Which of 8 crystals that contain hafnium has a maximum zone-centre phonon frequency without LO shift of 571 cm⁻¹, within 20 cm⁻¹? We answer this by calculating the maximum zone-centre phonon frequency without LO shift with PBEsol in VASP 6.6.1, one candidate after the other. Earlier calculations give the bulk modulus of each candidate, listed in the table below.

```
candidate         structure  bulk modulus (GPa)
ZrHf2C2N               P3m1               258.8
HfGeN2               P4/mmm               204.8
HfAu                 P4/nmm               158.8
HfPbO3     cubic perovskite               181.4
HfRuSi         half-Heusler               167.2
HfPtRuSi2             I-4m2               215.7
HfNbW2N4               P3m1               345.2
ZrHf5                 P-6m2               111.2
```

The search is guided by a trend seen in earlier results for crystals that contain hafnium. Those with a higher bulk modulus mostly also have a higher maximum zone-centre phonon frequency without LO shift.

First up is ZrHf2C2N, with a result of 656 cm⁻¹.

Since the value is too high, we pick HfPtRuSi2, whose bulk modulus is lower at 215.7 GPa. The calculation gives 578 cm⁻¹.

This crystal therefore meets the target of 571 cm⁻¹, and the search is complete after two runs.